**Search over biaxial strain in the (001) plane for a wanted maximum zone-centre phonon frequency without LO shift of GaCuSe2 (I-42d)**

At which biaxial strain in the (001) plane would the maximum zone-centre phonon frequency without LO shift of GaCuSe2 (I-42d) come to 221.4 cm⁻¹, within 0.8 cm⁻¹? This was determined by PBE calculations in the unnamed plane-wave code. Only the settings -1.5, 0, +1.5 and +3 % were available for the runs.

The first run, at 0 %, gave 229.9 cm⁻¹. As the value exceeded the target and one run could not show the direction, a second run was made at +3 %. It returned 221.4 cm⁻¹. The tolerance was met at this point, and the search ended.